Crystals that contain selenium: locating a crystal by its isotopically pure lattice thermal conductivity at 300 K

The aim is to find, among 12 crystals that contain selenium, one with an isotopically pure lattice thermal conductivity at 300 K of 1.2 W/(m K) (tolerance 0.3 W/(m K)). Each candidate is calculated in turn with PBEsol in the unnamed plane-wave code. Known transverse speeds of sound from earlier calculations, per candidate:

```
candidate   structure  transverse speed of sound (km/s)
InCuSe2         P-4m2                              1.97
Hg3TeSeS         Imm2                              1.31
Hg2SeS          I-42d                              1.38
GaCd2AgSe4      I-42m                              1.73
MgCdSeS          Pmm2                              2.00
ZnHgSe2        Pmn2_1                              1.69
Zn3Be2SeS4      I-4m2                              3.27
Cu2AgAsSe4      I-42m                              1.85
Mg2CdSeS2      Cmc2_1                              2.18
Cd5Te4Se          R3m                              1.57
Mg2AlAgSe4      I-42m                              1.98
Cu2AgSbSe4      I-42m                              1.76
```

Previous results for crystals that contain selenium say that a higher transverse speed of sound mostly means a higher isotopically pure lattice thermal conductivity at 300 K, at least within this group. The search relies on that. First candidate: MgCdSeS, with an isotopically pure lattice thermal conductivity at 300 K of 8.2 W/(m K). The result is too high. Cd5Te4Se, whose transverse speed of sound is 1.57 km/s and so lower, gives 4.5 W/(m K). Since the value is too high, a lower transverse speed of sound is needed. Hg3TeSeS, with 1.31 km/s, gives 0.5 W/(m K). Fitting a line through the last two results gives a transverse speed of sound of roughly 1.36 km/s. Of the remaining crystals, Hg2SeS comes closest with 1.38 km/s, and gives 1.0 W/(m K). That is close enough to 1.2 W/(m K) to be within the tolerance, so this crystal is the one sought.